For Os (hcp), we look for the pressure that brings the lattice parameter a to 2.7265 Å, within 0.0008 Å. Each run uses PBEsol in SIESTA. The settings we can actually compute are 0, 2, 4 and 6 GPa, and that is the full list.

At 6 GPa, our first calculation gives 2.7163 Å. Right now we are too low. Here the physics helps: pressure usually shortens the lattice parameters. That points us to 4 GPa, which gives 2.7201 Å. If we draw a straight line through the last two points, it reaches the target near 0.6 GPa. We run the closest available setting, 0 GPa, and get 2.7284 Å. We now have the target between 0 GPa and 4 GPa, so the next run is at 2 GPa. It gives 2.7242 Å. We end up stuck between 0 GPa and 2 GPa. They are neighbours, and 2.7265 Å lies between their results, yet neither is within the tolerance. 0 GPa comes closest with 2.7284 Å. A straight line between the two puts the target at roughly 0.9 GPa.

This table collects the runs described above, in the order we did them.

```
pressure (GPa)   a (Å)
6               2.7163
4               2.7201
0               2.7284
2               2.7242
```